The question was which of 10 crystals of the Cu3Au type came to a Young's modulus of 137 GPa, within 10 GPa. Candidates were calculated one after the other with MACE-MPA-0 in MACE.

The table below records the volume per atom of the candidates, taken from earlier calculations.

| candidate | volume per atom (Å³) |
|---|---|
| Cu3Pd | 12.9 |
| VPt3 | 15.1 |
| AlCu3 | 12.5 |
| Al3In | 18.8 |
| AuPt3 | 16.1 |
| MnNi3 | 11.4 |
| MnPd3 | 15.4 |
| Ti3Au | 16.8 |
| MnPt3 | 15.2 |
| PtRu3 | 14.2 |

Among crystals of the Cu3Au type, a larger volume per atom had mostly gone with a lower Young's modulus in earlier results. The search was steered by this. First candidate: Cu3Pd. Its Young's modulus came out as 148 GPa. Since the value was too high, the next candidate needed a larger volume per atom. PtRu3, at 14.2 Å³, was run and gave 473 GPa. The run on PtRu3 did not follow the rule of thumb and took the result away from the target. Other factors besides the volume per atom were at work. The search went on. To bring the value down toward the target, a larger volume per atom was tried: Ti3Au, at 16.8 Å³, which gave 57 GPa. The last two results, joined by a straight line, placed the target near a volume per atom of 16.3 Å³. The nearest candidate left, AuPt3 at 16.1 Å³, was run next and gave 133 GPa. Its result lay within the tolerance, so this was the crystal looked for. The search ended after four runs.